To find the share of Se replaced by S at which the mean nearest-neighbour distance of HgSe (wurtzite) comes to 2.537 Å within 0.005 Å, we ran LDA calculations in CP2K. Only the settings 0, 25, 50, 75 and 100 % were available for the runs.

We started at 0 %, which gave 2.632 Å. After the first run at the end of the range gave too high a value, the only settings left were on one side of it. We ran 50 % next. The result was 2.555 Å. The change was in the right direction and not large enough, so the next run went further, to 75 %, giving 2.535 Å. It lay within the tolerance, and the search stopped there.

The following table lists the runs in the order in which they were done.

| share replaced (%) | mean nearest-neighbour distance (Å) |
|---|---|
| 0 | 2.632 |
| 50 | 2.555 |
| 75 | 2.535 |